### Finding the right biaxial strain in the (010) plane for a target volume per atom in SiGeSn2O8 (P1)

Using PET-MAD-S 1.6 in UPET, I looked for the biaxial strain in the (010) plane at which the volume per atom of SiGeSn2O8 (P1) equals 17.606 Å³ to within 0.030 Å³. The settings available to me were limited to -1.6, -0.8, 0, +0.8 and +1.6 %.

I started at 0 % and got 17.941 Å³. So far the value was too high. It is well established that stretching a crystal usually gives it more volume, so the next setting to try was -0.8 %, and it gave 17.779 Å³. Fitting a straight line to the last two runs points to about -1.65 %. The nearest setting, -1.6 %, gives 17.620 Å³. That is close enough to the target of 17.606 Å³, so the search ends after three runs.